Using PBEsol in VASP, we look for the biaxial strain in the (0001) plane that brings the volume per atom of Si7Ge (R-3m) to 21.707 Å³, allowing a tolerance of 0.040 Å³. It should be kept in mind that the calculations were restricted to 0, +0.8, +1.6 and +2.4 %.

At +2.4 %, the initial run returns 22.527 Å³. The current value is too high, and the physics offers a clear guide here: stretching a crystal usually gives it more volume. Following this, the search turns to +0.8 %, where the value is 21.979 Å³.

Fitting a straight line to the last two results gives an estimate of about +0.01 %. The nearest available choice is 0 %, where the calculation returns 21.705 Å³. That result is close enough to the target, so no further runs are needed. In total the search took three runs.